Among 8 crystals that contain silicon, we searched for one with a transverse speed of sound of 5.540 km/s, within 0.100 km/s, calculating the transverse speed of sound with SevenNet-l3i5 in SevenNet 0.13.0 for one candidate at a time.

For each candidate, the mean nearest-neighbour distance had been obtained in earlier calculations. These values are shown below.

| candidate | mean nearest-neighbour distance (Å) |
|---|---|
| Fe2Si3Ge (I4mm) | 2.36 |
| Si4SnC5 (I-4) | 1.93 |
| Si2TeS3 (C2) | 2.21 |
| HfNiRuSi2 (Cccm) | 2.42 |
| TiSiO4 (Pmn2_1) | 1.83 |
| NiPtRu2Si8 (R3m) | 2.39 |
| Na4SiGeS6 (Cm) | 2.38 |
| Sc2HfSiO7 (Cm) | 1.84 |

Earlier results for crystals that contain silicon showed that those with a larger mean nearest-neighbour distance mostly had a lower transverse speed of sound. This trend guided the choice of candidates.

The search started with Si2TeS3 and obtained 2.228 km/s. The result fell short of the target, so a candidate with a smaller mean nearest-neighbour distance was calculated next. For TiSiO4, with 1.83 Å, the result was 5.600 km/s. The result met the target of 5.540 km/s within the tolerance, and this crystal was taken as the one sought.